**Which pressure brings the lattice parameter a of LiV4BiO12 (P-1) to a set value**

The task is to find the pressure at which the lattice parameter a of LiV4BiO12 (P-1) reaches 4.902 Å, within 0.006 Å. We answer it with PBEsol calculations in VASP 6.6.1. Here the available settings are 0, 2.5, 5, 7.5 and 10 GPa, and results exist for no others.

The first run, at 0 GPa, gives 5.003 Å.

We know that pressure usually shortens the lattice parameters. With the value so far too high, this tells us to continue with 2.5 GPa, and that run yields 4.964 Å.

A straight line through the last two runs reaches the target at about 6.5 GPa. The nearest available setting is 7.5 GPa, which gives 4.900 Å.

That is the answer: 7.5 GPa, with a value of 4.900 Å, meets the target of 4.902 Å, found after three runs.

Taken together, the runs described so far are these, listed in the order in which they were performed:

```
pressure (GPa),a (Å)
0,5.003
2.5,4.964
7.5,4.900
```